The task is to find which of 11 crystals that contain silicon comes to an elastic constant C13 of 44.0 GPa, allowing 4.0 GPa. The candidates are calculated with PET-OMat-S in UPET 0.3.1, one at a time. For each candidate, the formation energy has been calculated before, and the values are given in the table below.

```
candidate            formation energy (eV/atom)
MoSiGe (I4mm)                             −0.27
SiSe2 (I-42d)                             −0.42
ZnSiSb2 (I-42d)                            0.04
CrCo3Si4 (R3)                             −0.47
HfCo6Si3Ge3 (P-6m2)                       −0.47
YZnSi (P-62m)                             −0.56
TiCoRuSi6 (I4mm)                          −0.34
CrPt3Si4 (R3)                             −0.41
Ti3Pd3Si2Ge (P-62m)                       −0.75
SiGe5N8 (R-3m)                            −0.16
TaNiSi2 (I4/mmm)                          −0.18
```

Earlier results for crystals that contain silicon show that those with a higher formation energy mostly have a lower value of the elastic constant C13. This was used to guide the choice of candidates.

For the first candidate, TaNiSi2, the calculated elastic constant C13 is 97.0 GPa.

This is too high, so the next candidate has a higher formation energy: ZnSiSb2, with 0.04 eV/atom. It gives 35.6 GPa.

Since the result is below the target, a crystal with a lower formation energy is chosen next. This is SiGe5N8, whose formation energy is −0.16 eV/atom, and it gives 48.9 GPa.

Since no untried candidate has a formation energy between −0.16 eV/atom and 0.04 eV/atom, which is where the results and the search rule place the wanted crystal, the search ends without a result. SiGe5N8 came closest, with 48.9 GPa.